Which biaxial strain in the (0001) plane gives Na2AgI3 (P-3m1) a volume per atom of 31.473 Å³? We accept results within 0.030 Å³. The calculations use SIESTA 5.4.2 with PBEsol. The available settings are -0.8, 0, +0.8 and +1.6 %. Runs at any other setting are not possible.

The first run, at 0 %, gives 31.011 Å³. With the value too low, and knowing that stretching a crystal usually gives it more volume, we choose +1.6 %. This run gives 31.460 Å³. The value matches 31.473 Å³ within the tolerance, and no further run is needed.